Worked exercise: setting the band gap of SnS2 (Fd-3m) through the thickness of a film with (001) faces

Using PW91 in VASP, we searched for the thickness of a film with (001) faces at which the band gap of SnS2 (Fd-3m) equalled 1.158 eV within 0.020 eV. We took the crystal structures as previously relaxed with PBE. Only 5.3, 7.9, 10.6 and 13.2 Å were open to calculation, so the answer had to be chosen from among these values.

At 7.9 Å, the first calculation gave 0.987 eV. Too low, but one run alone did not reveal which way to move. A run at 5.3 Å followed and gave 1.171 eV. This was within the tolerance of the target, and the search ended after two runs.